The question is which share of Te replaced by Se brings the density of SnTe (rock salt) to 6.464 g/cm³, within 0.020 g/cm³. Calculations with PBEsol in Quantum ESPRESSO 7.5 answer it. The available settings are 0, 25, 50, 75 and 100 %. No others can be run.

Starting at 100 % yields 6.282 g/cm³. The first setting lay at the edge of the range. The resulting value was too low. The search could only continue in one direction. It continued with 75 %. The value there is 6.378 g/cm³.

The linear estimate from the last two runs is about 53 %. The closest setting on offer is 50 %. The result is 6.455 g/cm³. The value falls inside the tolerance. The search took three runs in all.

The table lists every run described above, in the order made.

```
share replaced (%)  density (g/cm³)
100                           6.282
75                            6.378
50                            6.455
```